Tuning the uniaxial stress of PbGeO3 (cubic perovskite) by strain along [001] under uniaxial stress

For PbGeO3 (cubic perovskite), the uniaxial stress should reach 3.03 GPa, give or take 0.30 GPa. The setting varied is the strain along [001] under uniaxial stress, and each run uses SevenNet-0+D3(BJ) in SevenNet 0.13.0. Runs are available only at the following settings: -2, -1, +1 and +2 %.

The first run, at −2 %, gives −3.50 GPa. The value so far is too low. Since more stretching needs more tensile stress, the next setting to try is −1 %, and it gives −1.68 GPa. A straight line through the last two runs reaches the target at about +1.6 %. The nearest available setting is +2 %, which gives 3.06 GPa. This is close enough to 3.03 GPa, so no further runs are needed.

Here is the full list of runs, kept in the order in which they were made.

```
strain (%),uniaxial stress (GPa)
-2,-3.50
-1,-1.68
2,3.06
```